At which biaxial strain in the (100) plane does AlGaInP3 (Cm) attain a volume per atom of 22.32 Å³, within 0.04 Å³? The question was addressed by a series of PBE calculations in VASP 6.6.1. The runs are restricted to the settings -0.75, 0, +0.75 and +1.5 %.

At 0 %, the first calculation yielded 22.54 Å³. Because stretching a crystal usually gives it more volume, a result that is too high indicates on which side the next setting lies. -0.75 % was therefore run, giving 22.31 Å³. This is within the tolerance of the target, and the search was ended after two runs.